**A search over the biaxial strain in the (001) plane for a chosen electronic permittivity of Al2GaN3 (Immm)**

This search aims to find the biaxial strain in the (001) plane at which Al2GaN3 (Immm) attains an electronic permittivity of 6.243, to within 0.020, using PBE calculations in VASP 6.6.1. Because the runs could be performed only at -2, -1, 0, +1 and +2 %, the search for the wanted value is restricted to these settings.

At 0 %, the initial run gives 6.033.

The value is too low. Because one run cannot indicate the direction, a second one at +2 % is needed, and it gives 6.250.

That is close enough to the target of 6.243, and the search is complete after two runs.